The question considered here is which strain along [0001] under uniaxial stress gives Zr3CN (R-3) a transverse strain of -0.169 %, to within 0.040 %. It is answered with r2SCAN calculations carried out in VASP. The set of settings at which calculations were possible is limited to -1.6, -0.8, +0.8 and +1.6 %.

The starting point is +1.6 %, for which the calculation returns -0.376 %. At this stage the result is too low. It is known that a crystal that is stretched in one direction usually shrinks across it, and the search therefore moves to -0.8 %. This setting gives 0.193 %. The last two results, joined by a straight line, indicate a setting of about +0.73 %. The next run uses the closest available value, +0.8 %, and gives -0.190 %. This value meets the target of -0.169 % within the tolerance, so no further runs are required.